## GaInSbAs (Pmm2): setting the density by biaxial strain in the (010) plane

Using VASP with SCAN, we look for the biaxial strain in the (010) plane at which the density of GaInSbAs (Pmm2) comes to 5.681 g/cm³, to within 0.010 g/cm³. At settings other than -1.5, -0.75, 0, +0.75 and +1.5 %, no runs can be done.

With 0 % as the starting point, the value is 5.554 g/cm³.

So far the result is too low. Because stretching a crystal usually lowers its density, the search turns to −1.5 %. The run there gives 5.675 g/cm³.

After two runs, −1.5 % gives 5.675 g/cm³, which meets the target of 5.681 g/cm³.